Our question is at what pressure the volume per atom of ZrSi2O6 (C222) reaches 16.807 Å³, allowing a tolerance of 0.070 Å³. To answer it, we run calculations with PBEsol in VASP. Only 0, 2, 4 and 8 GPa are available as settings for the runs, and any answer must be chosen from among them.

To get started, we calculate at 0 GPa and obtain 17.186 Å³. With a value that is too high, we can use what physics tells us to pick the next setting. In this case pressure lowers the volume per atom, which points toward 2 GPa, and that setting gives 16.847 Å³. The result lies within the tolerance, which means the search is finished. Reaching 16.807 Å³ took two runs.